### CaF2 (fluorite): minimum optical phonon frequency as a function of biaxial strain in the (001) plane

The aim was to find the biaxial strain in the (001) plane at which the minimum optical phonon frequency of CaF2 (fluorite) reached 258 cm⁻¹, within 2 cm⁻¹. This was determined by calculations with PBEsol in VASP 6.6.1. Runs were possible only at the following settings: -1, 0, +1 and +2 %.

The initial setting was 0 %, for which 254 cm⁻¹ was obtained. Being too low, the result called for a second run, since one run alone did not indicate the direction. At +1 %, the value was 244 cm⁻¹. The last step had gone in the wrong direction, so the next run was made on the other side, at -1 %. It gave 263 cm⁻¹. Although the settings -1 % and 0 % were neighbours whose results enclosed the target of 258 cm⁻¹, neither result fell within the tolerance. The nearest value, 254 cm⁻¹, came from 0 %. A linear estimate between the two put the target at about -0.4 %.